How the biaxial strain in the (11-20) plane sets the density of ZnO (wurtzite)

Our aim is a density of 5.583 g/cm³ for ZnO (wurtzite), within 0.010 g/cm³, by choosing the biaxial strain in the (11-20) plane. We find the right setting through PET-OMAD-S calculations done with UPET 0.3.1. For this question, results are available only for -3, -1.5, 0, +1.5 and +3 %.

The first run, at -3 %, gives 5.866 g/cm³. The result is too high. Physics helps with the next choice here: stretching a crystal usually lowers its density. Following this, we move to -1.5 %, which gives 5.792 g/cm³. A straight line through the last two runs reaches the target at about +2.7 %. The nearest setting available is +3 %, which gives 5.577 g/cm³. This value is close enough to the target, so the search is finished.